## Tuning the in-plane stress of V2O3 (R-3c) by varying the biaxial strain in the (11-20) plane

Runs with MACE-MPA-0 in MACE are to find the biaxial strain in the (11-20) plane at which the in-plane stress of V2O3 (R-3c) is 1.136 GPa, within 0.200 GPa. The settings are limited to -1, -0.5, +0.5 and +1 %.

The first setting, -0.5 %, gives -1.162 GPa.

More stretching needs more tensile stress. With the value too low, this points to +1 %, which gives 2.379 GPa.

A straight line through the last two results points to about +0.47 %. +0.5 % is the nearest setting and gives 1.217 GPa.

That meets the target of 1.136 GPa within tolerance after three runs. Search complete.